The objective was a volume per atom of 10.10 Å³ (tolerance 0.02 Å³) for SiC (R3m), adjusted through the pressure. Runs were done in VASP with PBEsol. Runs were possible only at 0, 2, 4, 6 and 8 GPa.

The starting point was 0 GPa. The result was 10.35 Å³. Because pressure lowers the volume per atom, and because the value so far was too high, the search continued with 2 GPa. This run gave 10.26 Å³. By linear estimate from the two latest runs, the target lay near 5.6 GPa. The next run used 6 GPa and gave 10.09 Å³. That value lay within the tolerance, and the search was closed.

The runs described above are listed below in the order in which they were carried out.

```
pressure (GPa)  volume per atom (Å³)
0                              10.35
2                              10.26
6                              10.09
```